# Searching crystals of space group Fd-3m for a wanted band gap

We search 11 crystals of space group Fd-3m for a band gap of 4.5 eV, within 0.2 eV. Each candidate needs its own calculation. These use HSE06@PBE in GPAW 26.7.0. The structures used here come from an earlier relaxation with r2SCAN.

The mean atomic mass is already known for each candidate. The table lists it.

| candidate | mean atomic mass (u) |
|---|---|
| In2Ge2O7 | 44 |
| La2Zr2O7 | 52 |
| Zr3N4 | 47 |
| GeO2 | 35 |
| In2Sn2O7 | 53 |
| Y2Zr2O7 | 43 |
| SiO2 | 20 |
| Li2BrCl | 32 |
| MgZnO2 | 30 |
| In2Si2O7 | 36 |
| SnS2 | 61 |

We know something about crystals of space group Fd-3m from earlier results. When their mean atomic mass rises, their band gap mostly falls. So a candidate with a higher mean atomic mass likely has a smaller band gap. SnS2 is calculated first. Its band gap is 2.0 eV. The last result is too low. We therefore try In2Ge2O7, whose mean atomic mass of 44 u is lower. This gives 3.0 eV. This is too low. So we pick a crystal with a lower mean atomic mass: In2Si2O7, with 36 u. It gives 3.7 eV. The last two results give a linear estimate. The target should lie at a mean atomic mass of about 27 u. Among those left, MgZnO2 is closest at 30 u. It yields 4.6 eV. The value agrees with 4.5 eV within the tolerance. So this crystal is the one we wanted.